Using LDA in GPAW, we calculate the effective hole mass of 14 crystals that contain nitrogen one at a time until one lies within 0.04 mₑ of 0.33 mₑ. The following table gives the band gap of the candidates, taken from earlier calculations.

```
candidate  structure  band gap (eV)
Zr3Si3N8          R3          2.418
BN               R3m          3.925
InAlN2            Cm          1.375
Al5BPN5         P3m1          1.492
Hf2CN4         P-3m1          2.477
Al2GaInN4      P-42m          2.075
Be2SiSnN4       Aem2          2.655
Y5GaN6         P-6m2          1.052
ScInN2          R-3m          1.810
ScAlGaN3        P3m1          1.281
Al3InN4           Pm          2.281
Hf2GeN4          R3m          0.405
Ca2MgC3N6       C2/m          3.532
Al3InB2N6       P3m1          1.122
```

Earlier results for crystals that contain nitrogen suggest a rule. Those with a larger band gap mostly show a larger effective hole mass, and this steers the choice.

The first candidate is ScAlGaN3. Its effective hole mass comes out as 0.69 mₑ. We need a lower value and therefore a smaller band gap. The next candidate, Y5GaN6 (1.052 eV), yields 0.32 mₑ. This crystal is the one that was looked for, and the search ends.